Goal: a net spin moment per atom of 0.830 μB for CoNi3 (Cu3Au type), within 0.020 μB, by adjusting the share of Ni replaced by Pt. Calculations: OFR2, VASP. I used structures that had already been relaxed with r2SCAN. I have 0, 16.7, 66.7, 83.3 and 100 % to choose from when setting up runs, and nothing in between.

I started at 66.7 %, which gives 0.879 μB. That is too high, and one run does not show which way to go, so I tried 0 %. It gives 0.921 μB. This went the wrong way, and the next run is at 100 % instead, with 0.711 μB. The results at 66.7 % and 100 % fall on either side of the target. A run at 83.3 % gives 0.801 μB. The search ends without a match. The target of 0.830 μB lies between the results for 66.7 % and 83.3 %, which are neighbouring settings, but neither is within the tolerance. The closest is 83.3 %, with 0.801 μB. A straight line between the two results reaches the target at about 77 %.